At which pressure does the density of ScAl2InN4 (P3m1) come to 4.57 g/cm³, within 0.01 g/cm³? We answer this with PET-OMat-S runs in UPET. We can run the calculations only at 0, 3, 6 and 9 GPa.

We start at 0 GPa and get 4.33 g/cm³. We know that pressure raises the density. With the value too low, the next setting is 6 GPa, and it returns 4.49 g/cm³. The linear estimate from the last two runs points to 9.0 GPa. We run at 9 GPa, the closest setting we have, and get 4.57 g/cm³. This is within the tolerance, so the search stops here.